Which strain along [100] under uniaxial stress brings the density of Al2Ga2B3As7 (I-4m2) to 4.75 g/cm³, within 0.01 g/cm³? PBEsol calculations in VASP 6.6.1 are made at several settings to find out. The available settings are limited to -2.4, -1.2, 0, +1.2 and +2.4 %.

A first calculation at 0 % yields 4.79 g/cm³. So far the value was too high. The next setting, +1.2 %, lies on the side indicated by the fact that stretching a crystal usually lowers its density. Its result was 4.75 g/cm³. The target of 4.75 g/cm³ is met within the tolerance, and the search is complete.